# Finding the pressure that gives MnS (NiAs type) a target change in volume per atom

Using PBE in the unnamed code, the pressure was adjusted from run to run to bring the change in volume per atom of MnS (NiAs type) to -25.52 %, within 0.50 %. The available settings are limited to 5, 10, 15 and 20 GPa.

The search begins at 20 GPa, which yields -26.57 %.

An undershoot at the very first run, which used the outermost setting, leaves a single direction open. Moving one step in that direction, to 10 GPa, gives -20.17 %.

As the target is bracketed by 10 GPa and 20 GPa, a calculation at the intermediate setting 15 GPa follows, giving -24.16 %.

The settings 15 GPa and 20 GPa are adjacent, and their results bracket -25.52 %. Neither is close enough, so no setting is accepted. The nearest result is -26.57 %, from 20 GPa, and a straight line between the two points crosses the target at about 17.8 GPa.